At which biaxial strain in the (0001) plane does the mean nearest-neighbour distance of ZrVS4 (P-3m1) reach 2.464 Å, within 0.001 Å? This is answered by calculations with PBE+D3(BJ) in the unnamed plane-wave code. The setting can take only the values -0.5, 0, +0.5 and +1 %, and each run uses one of these.

Starting at 0 %, the calculation gives 2.461 Å. The value so far is too low. Since stretching a crystal usually moves its atoms apart, the next setting is +1 %, which gives 2.468 Å. A straight line through the last two runs reaches the target at about +0.43 %. The nearest available setting is +0.5 %, which gives 2.464 Å. This agrees with the target of 2.464 Å to within the tolerance, which ends the search after three runs.

In order of execution, the runs described above are as follows.

```
strain (%)  mean nearest-neighbour distance (Å)
0                                         2.461
1                                         2.468
0.5                                       2.464
```